The aim is to find, among 8 crystals of space group P4/mmm that contain palladium, a crystal whose shear modulus is 40 GPa within 1 GPa. We use EAM in LAMMPS and calculate one candidate at a time.

The table below lists the mean nearest-neighbour distance of each candidate, taken from earlier calculations.

\begin{tabular}{lr}
\hline
candidate & mean nearest-neighbour distance (Å) \\
\hline
FePd6Pt & 2.711 \\
Fe4Co3Pd & 2.458 \\
Fe6CoPd5 & 2.618 \\
Co9PdPt2 & 2.558 \\
AgPd & 2.795 \\
FeNiPdPt & 2.591 \\
AuPd & 2.815 \\
Fe6PdPt & 2.573 \\
\hline
\end{tabular}

Among crystals of space group P4/mmm that contain palladium, a larger mean nearest-neighbour distance has in earlier results mostly gone with a lower shear modulus, and we use this to pick the next candidate. The search begins with FePd6Pt. Its calculated shear modulus is 60 GPa. This is too high, so we go to a crystal with a larger mean nearest-neighbour distance: AuPd, whose mean nearest-neighbour distance is 2.815 Å. It gives 38 GPa. A straight line through the last two results puts the target at a mean nearest-neighbour distance of about 2.806 Å. Of the crystals left, AgPd comes nearest, at 2.795 Å, and gives 40 GPa. With 40 GPa, AgPd meets the target of 40 GPa, after three runs.